The density of CaMgGe (half-Heusler) depends on the biaxial strain in the (111) plane. The aim is a value of 3.069 g/cm³, within 0.007 g/cm³. The runs use PBE+D3 in SIESTA 5.4.2. Calculations are available only at -3, -2, -1 and 0 %.

The starting point is -2 %. There the value is 3.048 g/cm³. A result that is too low calls for a change of setting. The change is chosen because stretching a crystal usually lowers its density. -3 % is taken next. It yields 3.085 g/cm³. The target is 3.069 g/cm³. It lies between the results of -3 % and -2 %, which are next to each other. Neither is close enough. The best available setting is -3 %, giving 3.085 g/cm³. Interpolating between the two gives about -2.6 %.